This section searches 11 crystals that contain palladium for a maximum zone-centre phonon frequency without LO shift of 277 cm⁻¹, within 8 cm⁻¹. Calculations are done individually with the unnamed plane-wave code, using PBEsol.

Values of mean nearest-neighbour distance for each candidate, from earlier calculations, are listed below.

```json
[
  {"candidate": "In4AuPd (P4/mmm)", "mean nearest-neighbour distance (Å)": 2.7706},
  {"candidate": "Ba6Pd5O15 (R32)", "mean nearest-neighbour distance (Å)": 2.1354},
  {"candidate": "InAuPd (half-Heusler)", "mean nearest-neighbour distance (Å)": 2.7061},
  {"candidate": "Au2PdSn3 (R-3c)", "mean nearest-neighbour distance (Å)": 2.7661},
  {"candidate": "NiPd (P4/mmm)", "mean nearest-neighbour distance (Å)": 2.5913},
  {"candidate": "NiPdSiGe (Pmc2_1)", "mean nearest-neighbour distance (Å)": 2.3567},
  {"candidate": "TlPd5Se (P4/mmm)", "mean nearest-neighbour distance (Å)": 2.6115},
  {"candidate": "AuPd2Sn (Heusler)", "mean nearest-neighbour distance (Å)": 2.7758},
  {"candidate": "PdIr3 (Cu3Au type)", "mean nearest-neighbour distance (Å)": 2.7153},
  {"candidate": "InCuPd2 (P-6m2)", "mean nearest-neighbour distance (Å)": 2.6247},
  {"candidate": "Ta3Pd2 (I4/mmm)", "mean nearest-neighbour distance (Å)": 2.7305}
]
```

Earlier results show that maximum zone-centre phonon frequencies without LO shift of crystals that contain palladium mostly fall as their mean nearest-neighbour distances rise. The choice of candidates follows this. The search starts with Ba6Pd5O15, which gives 607 cm⁻¹. Too high. Moving to a larger mean nearest-neighbour distance, the next run is InCuPd2 (mean nearest-neighbour distance 2.6247 Å), with a result of 238 cm⁻¹. Fitting a straight line to the last two points, the target corresponds to a mean nearest-neighbour distance near 2.5730 Å. NiPd, at 2.5913 Å, is the nearest candidate left and yields 257 cm⁻¹. Since the value is below the target, NiPdSiGe is chosen next for its smaller mean nearest-neighbour distance of 2.3567 Å. It yields 358 cm⁻¹. The search terminates here, after four runs, with no crystal found. The current results, read against the search rule, indicate a mean nearest-neighbour distance between 2.3567 Å and 2.5913 Å for the wanted crystal. No remaining candidate has a mean nearest-neighbour distance within these limits. The closest computed value was 257 cm⁻¹, for NiPd.